Selecting a crystal from crystals with the cubic perovskite structure by its minimum direct gap

We search 10 crystals with the cubic perovskite structure for a crystal with a minimum direct gap of 4.3 eV, accepting deviations up to 0.1 eV. Each candidate is calculated separately with GLLB-SC in GPAW 26.7.0. All calculations start from crystal structures that had been relaxed beforehand with PBE. The candidates are listed below together with their mean atomic mass, which is known beforehand.

```json
[
  {"candidate": "CsPbCl3", "mean atomic mass (u)": 89.3},
  {"candidate": "CsPbF3", "mean atomic mass (u)": 79.4},
  {"candidate": "BaTiO3", "mean atomic mass (u)": 46.6},
  {"candidate": "CsCdF3", "mean atomic mass (u)": 60.5},
  {"candidate": "CsPbBr3", "mean atomic mass (u)": 116.0},
  {"candidate": "CsPbI3", "mean atomic mass (u)": 144.2},
  {"candidate": "BaZrO3", "mean atomic mass (u)": 55.3},
  {"candidate": "CsSnBr3", "mean atomic mass (u)": 98.3},
  {"candidate": "HfPbO3", "mean atomic mass (u)": 86.7},
  {"candidate": "CsSnF3", "mean atomic mass (u)": 61.7}
]
```

For crystals with the cubic perovskite structure, earlier results indicate that a higher mean atomic mass mostly comes with a smaller minimum direct gap, so the next candidate is picked accordingly.

The search starts with BaZrO3, whose minimum direct gap is calculated to be 6.3 eV.

Since the result lies above the target, we turn to a crystal with a higher mean atomic mass, namely CsSnBr3 at 98.3 u. It gives 1.4 eV.

From the last two results on a straight line, the target lies at about 72.9 u in mean atomic mass. The run on CsPbF3 (79.4 u) gives 5.5 eV.

By a straight line through the last two results, the target lies near a mean atomic mass of 84.9 u. HfPbO3 comes closest among the rest (86.7 u) and gives 4.7 eV.

The straight line through the last two results hits the target near 90.4 u in mean atomic mass. Of the crystals left, CsPbCl3 is nearest, with 89.3 u. It comes out at 3.8 eV.

With the target set at 4.3 eV, the computed values and the rule behind the search indicate that the crystal sought should have a mean atomic mass somewhere between 86.7 u and 89.3 u. None of the untried candidates lies in that range, so the search ends after five runs. The result that came nearest was 4.7 eV, obtained for HfPbO3.